We search for the strain along [001] under uniaxial stress that sets the band gap of Al3InN4 (Cm) to 2.234 eV within 0.004 eV. Each run uses PBEsol in VASP. Calculations are available only at -1, -0.5, 0, +0.5 and +1 %.

Our first run uses -1 % and returns 2.253 eV.
The opening run, at an extreme setting, returns too high a value. This leaves settings on one side only. With -0.5 %, the result is 2.233 eV.
This is within the tolerance, so no further run is needed.